## Choice of a crystal with a prescribed band gap from crystals of space group P2_1/m

Among 8 crystals of space group P2_1/m, one with a band gap of 0.623 eV, within 0.040 eV, was sought by calculating candidates in sequence with FLEUR MaX-R8.1 and LDA. The geometry of each crystal comes from a prior relaxation with r2SCAN+D3(BJ). The mean atomic mass of each candidate is already known and is listed below.

```
candidate  mean atomic mass (u)
MoTe2                     117.0
ZrS3                       46.9
ReMoS4                     68.4
Mo2SeS3                    61.2
SnSeS                      76.6
GeSeS                      61.2
ScSbTe2Se                 100.2
MgSnO2                     43.8
```

Earlier results for crystals of space group P2_1/m show that those with a higher mean atomic mass mostly have a smaller band gap, and I used this to guide the choice. A first calculation for MgSnO2 gave 1.730 eV. To bring the value down, I chose SnSeS, whose mean atomic mass is higher at 76.6 u. Its result was 0.615 eV. With this result inside the tolerance, this crystal is the one sought, found after two runs.